Among 10 crystals of the CsCl type, we look for a density of 6.28 g/cm³, within 0.40 g/cm³. One candidate at a time, EAM calculations in LAMMPS 22 Jul 2025 give the density.

The table lists the mean atomic mass of each candidate, which is already known.

| candidate | mean atomic mass (u) |
|---|---|
| FeAg | 81.9 |
| TiW | 115.9 |
| AgPt | 151.5 |
| CoMo | 77.4 |
| TiAu | 122.4 |
| TaAu | 189.0 |
| AgAu | 152.4 |
| TiCu | 55.7 |
| TaW | 182.4 |
| TiMo | 71.9 |

The choice of candidates follows earlier results for crystals of the CsCl type, in which those with a higher mean atomic mass mostly show a higher density.

The first candidate is AgAu, and its density comes out as 14.75 g/cm³. This is too high, so we move to a crystal with a lower mean atomic mass: TiCu, with 55.7 u. It gives 6.30 g/cm³. That makes this crystal the one we want, and we stop here.